Finding a crystal of chosen maximum zone-centre phonon frequency without LO shift among crystals of space group Pm that contain sulfur

One candidate at a time, the maximum zone-centre phonon frequency without LO shift of 12 crystals of space group Pm that contain sulfur is calculated with PET-MAD-S 1.6+D3(BJ) in UPET until one comes to 424 cm⁻¹ within 3 cm⁻¹. The table sets out the volume per atom of every candidate, as known from earlier calculations.

```
candidate    volume per atom (Å³)
Bi4Se3SI4                  32.552
Ga4In4Se7S                 26.335
In8Te3Se3S2                30.766
GeSnSe3S                   23.645
ZrPtSe2S2                  22.167
Bi2Sb2Te5S                 32.343
PtSnSe2S2                  22.155
Sb4Se3S3                   26.118
In8Te2Se3S3                29.765
ZnHg3SeS3                  24.790
NbReMo2S8                  18.011
Zr3SnSe6S2                 25.097
```

For crystals of space group Pm that contain sulfur, earlier data link a larger volume per atom to a lower maximum zone-centre phonon frequency without LO shift in most cases, and this steers the selection.

Starting with Zr3SnSe6S2, the calculated maximum zone-centre phonon frequency without LO shift is 317 cm⁻¹. The last result is too low, so a crystal with a smaller volume per atom comes next: NbReMo2S8, at 18.011 Å³. It gives 424 cm⁻¹. This crystal is the one sought, and the search ends.